**AlP (zinc blende): maximum zone-centre vibration frequency as controlled by share of Al replaced by Ga**

Using PET-MAD-S 1.6 in UPET, the share of Al replaced by Ga was adjusted from run to run to bring the maximum zone-centre vibration frequency of AlP (zinc blende) to 433.8 cm⁻¹, within 1.0 cm⁻¹. The available settings are limited to 0, 25, 50, 75 and 100 %.

Starting at 75 %, the value obtained is 422.4 cm⁻¹. The result is under the target, but one run alone gives no direction. At 25 %, the value is 430.5 cm⁻¹. The last two runs, joined by a straight line, point to about 5 %. Taking the nearest available setting, 0 %, gives 433.5 cm⁻¹. This meets the target within the tolerance, and the search finished after three runs.

Each run mentioned above appears in the table that follows, listed in the order in which it was carried out.

```
share replaced (%),max. vibration at Γ (cm⁻¹)
75,422.4
25,430.5
0,433.5
```